# Finding the biaxial strain in the (001) plane that gives Mg3TeC (Pm-3m) a desired volume per atom

To find out which biaxial strain in the (001) plane gives Mg3TeC (Pm-3m) a volume per atom of 17.173 Å³, within 0.060 Å³, we carry out a series of PBEsol calculations in VASP. Calculations are available only at the following settings: -2.4, -1.2, 0, +1.2 and +2.4 %.

We begin at 0 % and obtain 17.739 Å³.

The value so far is too high. Since stretching a crystal usually gives it more volume, the next setting to try is -2.4 %, which gives 17.178 Å³. This is within the tolerance, so the search ends here after two runs.